Our target is a strain normal to the plane of 0.4 % for KSrCO3F (P-6m2), with a tolerance of 0.1 %. The setting we vary is the biaxial strain in the (0001) plane, and each run uses PBE in VASP 6.6.1. The workflow can run calculations only at -2, -1, +1 and +2 %.

We start at +2 % and obtain -0.7 %. The current value is too low. Since a crystal that is stretched in a plane usually gets thinner across it, the next setting has to lie on the side that corrects this, which is -1 %. It gives 0.4 %. The result is within the tolerance, which ends the search.